Determination of the isotropic strain required for a target pressure in InSb (zinc blende)

The isotropic strain at which the pressure of InSb (zinc blende) reaches -2.3 GPa, within 0.1 GPa, was determined from r2SCAN calculations performed with the unnamed plane-wave code. No runs are possible at settings other than +0.5, +1, +1.5, +2, +2.5 and +3 %.

The first calculation, performed at +1.5 %, yielded -1.7 GPa.

The value obtained so far was too high. Since compressing the lattice raises the pressure, the search moved to +2.5 %, which gave -2.7 GPa.

Linear estimation from the last two runs gives approximately +2.10 %. The calculation was therefore performed at +2 %, the nearest setting available, and gave -2.2 GPa.

This is within the tolerance, and the search was therefore ended.